We searched for the share of Ni replaced by Co that brings the lattice parameter c of Ni3PtGe4 (Pm) to 6.0222 Å within 0.0090 Å, using r2SCAN in VASP 6.6.1. Runs are available only at 0, 33.3, 66.7 and 100 %.

At 0 %, the starting value is 5.9359 Å.

Since the first run was already at an end of the range and came out too low, all remaining settings lie on one side. 66.7 % is next and gives 6.0266 Å.

After two runs, 66.7 % gives 6.0266 Å, which meets the target.

Interpolation between the runs gives about 63.5 % for exactly 6.0222 Å.